## Finding the biaxial strain in the (001) plane that gives SiO2 (I-42d) its desired minimum direct gap

At which biaxial strain in the (001) plane does the minimum direct gap of SiO2 (I-42d) reach 6.510 eV, within 0.020 eV? Calculations with r2SCAN in GPAW are used to answer this question. Within this study, a crystal can be computed at -3, -1.5, 0, +1.5 and +3 % only.

At 0 %, the starting point, the calculation returns 6.603 eV. The result is too high. To learn which way the value moves, a second calculation is made at −3 %, which returns 6.753 eV. A straight line through the previous two results meets the target at approximately +1.9 %. Running at the nearest available setting, +1.5 %, gives 6.518 eV. The value is acceptably close to 6.510 eV, and no further runs are required.